Among 9 films that contain gallium, one with an ionisation energy of 5.481 eV, within 0.080 eV, is sought. The ionisation energy is calculated for one candidate at a time at the HSE06@PBE level with GPAW 26.7.0. All calculations were carried out on structures previously relaxed with PBEsol.

The following table lists the candidates together with their band gap, taken from earlier calculations.

```
candidate          crystal structure                   film  band gap (eV)
GaInP2(11-20)                   P3m1                  4.0 Å          2.603
ZnGa2S3O(101)                      –  9 Å, O at the surface          3.751
AlGa4InAs2P4(010)                 Cm                 17.8 Å          1.422
Al4GaP5(100)                     I-4                 17.3 Å          1.527
GaAlAs2(11-20)                   R3m                 10.1 Å          1.352
Al2GaAs3(11-20)                 P3m1                  8.0 Å          1.712
AlGaSe3(010)                      Cm                  3.8 Å          1.811
Ga2O3(0001)                     R-3c                  6.7 Å          4.871
GaBP2(11-20)                    P3m1                  3.5 Å          1.977
```

In previous results for films that contain gallium, the band gap and the ionisation energy tend to rise together, so a larger band gap is taken to indicate a higher ionisation energy when candidates are selected.

Calculation of the first candidate, Al4GaP5(100), gives 5.983 eV. Since this result is too high, a crystal with a smaller band gap is selected next: GaAlAs2(11-20), with 1.352 eV, which gives 5.493 eV. The target of 5.481 eV is thus met by this crystal, and no further candidates were examined.